For Pb (fcc), the pressure is varied until the lattice parameter a comes to 4.919 Å, within 0.006 Å. The calculations use AM05 in SIESTA 5.4.2. Only the settings 0, 1, 2 and 4 GPa are available for runs.

The first run, at 1 GPa, gives 4.953 Å. Pressure usually shortens the lattice parameters. With the value too high, 4 GPa is the next setting, and it yields 4.859 Å. The last two results, joined by a straight line, reach the target at about 2.1 GPa. At 2 GPa, the nearest available setting, the result is 4.918 Å. That meets the target of 4.919 Å. Search complete.

All runs described above are listed below in the order in which they were made.

\begin{tabular}{lr}
\hline
pressure (GPa) & a (Å) \\
\hline
1 & 4.953 \\
4 & 4.859 \\
2 & 4.918 \\
\hline
\end{tabular}